Calculations with PBEsol in VASP 6.6.1 locate the share of Si replaced by C that brings the volume per atom of Si (diamond) to 11.306 Å³, within 0.700 Å³. The computed data cover only the settings 0, 37.5, 62.5, 75 and 100 %.

Run one, at 75 %, gives 7.947 Å³. To learn which way raises the value, which is too low, a second run at 37.5 % follows, with 12.484 Å³. As 37.5 % and 75 % bracket the target, the intermediate setting 62.5 % is chosen, with 9.134 Å³. The target of 11.306 Å³ lies between the results for the adjacent settings 37.5 % and 62.5 %, neither of which is within the tolerance. The search therefore ends without a match. The nearest result, 12.484 Å³, belongs to 37.5 %, and linear interpolation places the target at about 46 %.